The candidates are 8 crystals of space group R-3, and the target is a density of 13.529 g/cm³, within 0.100 g/cm³. Calculations with r2SCAN in the unnamed plane-wave code treat them one at a time.

Each candidate comes with a known mean atomic mass, listed here.

```
candidate	mean atomic mass (u)
TiZnF6	28.40
Ta3Ni4	111.09
CuAg5Sn6	109.60
ZrMoH2O6	28.52
Na2TaNbO6	41.58
Sr3TeO6	48.65
Ca2ScBiO6	43.01
MgZrO3	32.71
```

For crystals of space group R-3, earlier results link a higher mean atomic mass with a higher density in most cases, which indicates where to look next. CuAg5Sn6 comes first and gives 8.108 g/cm³. With the result below the target, the search moves to a higher mean atomic mass and takes Ta3Ni4 (111.09 u), which gives 13.493 g/cm³. With this result the crystal sought is found, and no further candidates are examined.